Here the pressure is varied until the calculated lattice parameter c of FeC5O5 (C2/c) lies within 0.03 Å of 9.18 Å. All runs use PET-OMAD-S+D3(BJ) in UPET. No runs can be made between the listed settings, which are 0, 1.5, 3 and 4.5 GPa.

A first calculation at 4.5 GPa yields 8.48 Å. It is known that pressure usually shortens the lattice parameters. With the value so far too low, the workflow continues on the side this indicates and calculates 1.5 GPa, which yields 8.79 Å. The direction of the last step was right but its size was too small, so 0 GPa is tried next and gives 9.18 Å. This result lies within the tolerance around the target of 9.18 Å, so the search stops here after three runs.